Which of 8 crystals that contain carbon has a density of 2.4 g/cm³, within 0.1 g/cm³? The density is calculated with PBE+U in SIESTA 5.4.2 for one candidate at a time.

The search can draw on the mean atomic mass of each candidate, already known and given in the table below.

```
candidate,mean atomic mass (u)
SiCO4 (F-43m),17
ZnCO3 (R-3c),25
GeCO4 (F-43m),25
SiCO4 (I-4),17
CdCO3 (R-3c),34
NiCO3 (R-3c),24
Ti2CO6 (C222),23
MnCO3 (R-3c),23
```

The choice of candidates rests on earlier results for crystals that contain carbon: in these, a higher mean atomic mass usually comes with a higher density.

ZnCO3 is taken first, with a result of 4.3 g/cm³.

The value exceeds the target, so the search moves to a lower mean atomic mass, taking SiCO4 (F-43m) (17 u). Its result is 2.1 g/cm³.

This is too low, so a crystal with a higher mean atomic mass comes next: Ti2CO6, with a mean atomic mass of 23 u. It gives 2.4 g/cm³.

The search ends with Ti2CO6, whose value of 2.4 g/cm³ lies within the tolerance, after three runs.